Among 10 crystals of space group Ama2, we looked for one with a density of 3.3 g/cm³, allowing 0.3 g/cm³, and evaluated the candidates one by one with PET-MAD-S 1.6 in UPET. The candidates and their known mean atomic mass are as follows.

```
candidate  mean atomic mass (u)
NbW3                      161.1
Zr2TaAu                   140.1
SiSn                       73.4
Ni2CuSn                    74.9
Ca2SnS4                    46.7
Sr2SnS4                    60.3
ZnSiP2                     38.9
ZnGa2Se4                   74.4
LiTaAlP3                   51.3
In2CdS4                    67.2
```

Among crystals of space group Ama2, a higher mean atomic mass has mostly gone with a higher density in earlier results, and this guides which candidate to try.

The first candidate is ZnGa2Se4, whose density comes out as 5.1 g/cm³. This is too high, so we turned to a crystal with a lower mean atomic mass: Sr2SnS4, whose mean atomic mass is 60.3 u, gives 3.7 g/cm³. Joining the last two results by a straight line suggests a mean atomic mass of roughly 56.3 u. The closest remaining candidate is LiTaAlP3, at 51.3 u, which yields 4.3 g/cm³. The outcome for LiTaAlP3 runs against the rule of thumb, showing that the mean atomic mass does not account for everything. The search continued. Since the result is too high, we chose ZnSiP2, whose mean atomic mass is lower at 38.9 u, and obtained 3.4 g/cm³. This lies within the tolerance around the target of 3.3 g/cm³, so this crystal is the one sought, found after four runs.